Finding a crystal among crystals that contain magnesium that has the wanted formation energy

Which of these 12 crystals that contain magnesium has a formation energy of -3.7458 eV/atom, within 0.1000 eV/atom? The formation energy is calculated with r2SCAN in VASP 6.6.1, one candidate at a time.

Here is the mean atomic mass of every candidate, known beforehand:

| candidate | structure | mean atomic mass (u) |
|---|---|---|
| MgTiO3 | R3m | 24.03 |
| Mg2ZnGeO4 | P4/mmm | 31.33 |
| MgCd5Te6 | C2/m | 112.66 |
| MgZn3O4 | Cmc2_1 | 35.56 |
| CaMg3F8 | Pm-3m | 22.08 |
| Mg3BeSe4 | P-43m | 49.73 |
| MgPb3 | Cu3Au type | 161.48 |
| MgIn2SnAs4 | P1 | 84.04 |
| Na5Mg | P-62m | 23.21 |
| Mg5Zn3Se4S4 | Cm | 47.61 |
| MgF2 | fluorite | 20.77 |
| MgZnGa2In2O8 | Pm | 41.91 |

The choice is guided by earlier results for crystals that contain magnesium, where the formation energy is mostly higher when the mean atomic mass is higher.

First up is MgZnGa2In2O8. Its formation energy comes out at -2.0977 eV/atom.

Since that is too high, we pick MgF2, whose mean atomic mass is lower at 20.77 u. Its result is -3.7163 eV/atom.

That fits, so the search stops with this crystal.